Crystals that contain cobalt screened for a target formation energy

Out of 12 crystals that contain cobalt, one with a formation energy of −0.3806 eV/atom is wanted, within 0.0300 eV/atom. The formation energy of each candidate is calculated separately, with RPBE in SIESTA.

The table below lists the mean nearest-neighbour distance of every candidate, taken from earlier calculations.

```json
[
  {"candidate": "ZrHfCo4Si4", "structure": "Cmmm", "mean nearest-neighbour distance (Å)": 2.39},
  {"candidate": "Al2Co", "structure": "Fddd", "mean nearest-neighbour distance (Å)": 2.44},
  {"candidate": "CoPd4PtSi3", "structure": "Pm", "mean nearest-neighbour distance (Å)": 2.47},
  {"candidate": "Nb7Co6", "structure": "R-3m", "mean nearest-neighbour distance (Å)": 2.57},
  {"candidate": "CoPt", "structure": "CsCl type", "mean nearest-neighbour distance (Å)": 2.64},
  {"candidate": "Co3Ni3WMo", "structure": "P3m1", "mean nearest-neighbour distance (Å)": 2.53},
  {"candidate": "FeCo2Ni", "structure": "P4/mmm", "mean nearest-neighbour distance (Å)": 2.50},
  {"candidate": "HfNbCo4Si4", "structure": "Cmmm", "mean nearest-neighbour distance (Å)": 2.37},
  {"candidate": "Hf2Co", "structure": "antifluorite", "mean nearest-neighbour distance (Å)": 2.70},
  {"candidate": "Co2PdRuSi8", "structure": "P4/mmm", "mean nearest-neighbour distance (Å)": 2.37},
  {"candidate": "FeCo", "structure": "CsCl type", "mean nearest-neighbour distance (Å)": 2.49},
  {"candidate": "Co3Pd", "structure": "Cmmm", "mean nearest-neighbour distance (Å)": 2.60}
]
```

In earlier results for crystals that contain cobalt, the mean nearest-neighbour distance and the formation energy mostly rise together, so that a larger mean nearest-neighbour distance tends to mean a higher formation energy. The candidates are picked with this in mind.

A first calculation for FeCo gives a formation energy of −0.1092 eV/atom.

The result is above the target. We therefore move to a crystal with a smaller mean nearest-neighbour distance, namely ZrHfCo4Si4 (2.39 Å), which gives −0.7280 eV/atom.

A straight line through the last two results puts the target at a mean nearest-neighbour distance of about 2.45 Å. Of the candidates left, Al2Co comes nearest, at 2.44 Å, and it gives −0.3949 eV/atom.

With −0.3949 eV/atom, Al2Co meets the target of −0.3806 eV/atom. This took three runs.